Biaxial strain in its plane as a control on the mean nearest-neighbour distance of Zr4Se3S5 (single layer)

Calculations with SevenNet-0 in SevenNet 0.13.0 are used to determine the biaxial strain in its plane at which Zr4Se3S5 (single layer) has a mean nearest-neighbour distance of 2.610 Å, to within 0.001 Å. Calculations are available only at the following settings: 0, +0.8, +1.6 and +3.2 %.

The search opens with a run at +0.8 %, which gives 2.605 Å. The current value is too low, and the physics offers a clear guide here: stretching a crystal usually moves its atoms apart. Following this, the search turns to +1.6 %, where the value is 2.610 Å. That result is close enough to the target, so no further runs are needed. In total the search took two runs.